# What pressure gives CoNi4Si10 (I4/m) the lattice parameter c we want?

The aim is to find the pressure that gives CoNi4Si10 (I4/m) a lattice parameter c of 5.2569 Å, within 0.0050 Å. This is worked out with a series of calculations using r2SCAN in VASP. Only 0, 2.5, 5 and 10 GPa are available as settings for the runs.

To begin with, a run at 0 GPa gives 5.3583 Å. Physics gives a clear hint here, since pressure usually shortens the lattice parameters. As the value so far is too high, the next step is 5 GPa, which yields 5.3041 Å.

On a straight line through the last two points, the target sits at about 9.4 GPa. The closest setting available is 10 GPa, with a result of 5.2604 Å. This meets the target of 5.2569 Å within the tolerance, so no further runs are needed. In all, the search took three runs.